## Dependence of the density of CsInCl4 (P4_2/nmc) on biaxial strain in the (001) plane

This experiment determines, with PBEsol in VASP, the biaxial strain in the (001) plane at which CsInCl4 (P4_2/nmc) has a density within 0.005 g/cm³ of 2.901 g/cm³. No setting other than -2.25, -1.5, -0.75 and 0 % can be used in the runs.

Run 1, at 0 %, gives 2.864 g/cm³.

At this stage the result is too low, and stretching a crystal usually lowers its density. Setting -1.5 % is therefore run next. It gives 2.933 g/cm³.

On a linear estimate the target lies at about -0.80 %. Of the settings available, -0.75 % is nearest. It gives 2.898 g/cm³.

That lies within the tolerance, and no further runs are needed.